The aim is to find, among 10 point defects in crystals that contain niobium, one with a substitution energy of 4.6 eV within 0.2 eV. Candidates are calculated one by one using HSE06 in the unnamed code.

Values of distance to the site's neighbours from earlier calculations are available for all candidates:

```
candidate  crystal structure                             defect  mean distance to neighbours (Å)
NbIr                  P4/mmm         Hf-doped, cell of 32 atoms                           2.8610
Nb4N5                   I4/m          O-doped, cell of 36 atoms                           2.2678
Nb2Ni                 I4/mcm         Zr-doped, cell of 24 atoms                           3.0132
NbO                    Pm-3m          S-doped, cell of 24 atoms                           2.3033
KNbO3                   Amm2         Ru-doped, cell of 40 atoms                           1.9735
ScNbO4                  P2/c         Ca-doped, cell of 24 atoms                           2.3291
NbBr2O                     –  Sb-doped, sheet, cell of 32 atoms                           2.2129
Nb3Au2                I4/mmm         Pt-doped, cell of 25 atoms                           3.0125
Nb3Si                  Pm-3n         Ge-doped, cell of 32 atoms                           2.8732
Nb                       bcc         Zn-doped, cell of 32 atoms                           2.8272
```

In earlier results for point defects in crystals that contain niobium, crystals whose distance to the site's neighbours is larger mostly have a substitution energy that is lower. This trend steers the search.

For the first candidate, Pt-doped Nb3Au2, the result is -0.9 eV. Too low. The next choice is Ca-doped ScNbO4, whose distance to the site's neighbours of 2.3291 Å is smaller, and it yields 4.7 eV. With this result inside the tolerance, the crystal sought has been found.